This section searches 11 crystals of space group Fmmm for one with a density of 3.52 g/cm³. A deviation of 0.40 g/cm³ is allowed. Each candidate is calculated separately with PBE in VASP 6.6.1.

The mean atomic mass does not need to be calculated. The table lists it for every candidate.

| candidate | mean atomic mass (u) |
|---|---|
| Al3Si2B | 24.7 |
| Si2O | 24.1 |
| BaCd3Se4 | 98.8 |
| Ta3P2 | 121.0 |
| Hf4C | 145.2 |
| In | 114.8 |
| Be2CdS | 40.6 |
| Al3Ir2 | 93.1 |
| Cr | 52.0 |
| Nb | 92.9 |
| Li | 6.9 |

The choice of candidate follows earlier results. For crystals of space group Fmmm, the mean atomic mass and the density mostly rise together.

1. The first crystal to be calculated is Al3Ir2. It gives 7.60 g/cm³.
2. Since the value is too high, the search moves to a lower mean atomic mass. The next candidate is Be2CdS, with 40.6 u. It gives 3.91 g/cm³.

The target of 3.52 g/cm³ is met within the tolerance. The search over crystals took two runs.